This entry looks for a density of 16.43 g/cm³, to within 0.30 g/cm³, among 11 crystals of space group P3m1, calculating one candidate at a time with MACE-MPA-0 in MACE 0.3.16. For guidance, the table gives the known mean atomic mass of every candidate.

```
candidate	mean atomic mass (u)
MgZnS2	38.45
Ca2CdHgS4	65.17
Zn2CdSe3	80.01
ZrSi2GeO8	29.00
Co2Ni6Si3Ge	52.24
YAl3N4	28.23
Cu5AuI6	106.34
HfMoN2	75.61
In3CoCu	93.39
RuRe	143.64
MnCd3As2I2	99.48
```

Among crystals of space group P3m1, a higher mean atomic mass has mostly gone with a higher density in earlier results, so the choice is made with that in mind. A first calculation on MnCd3As2I2 returns 4.88 g/cm³. Since this falls short, a candidate with a higher mean atomic mass is chosen: RuRe (143.64 u), which returns 16.49 g/cm³. This is the crystal we were looking for, so the search stops here.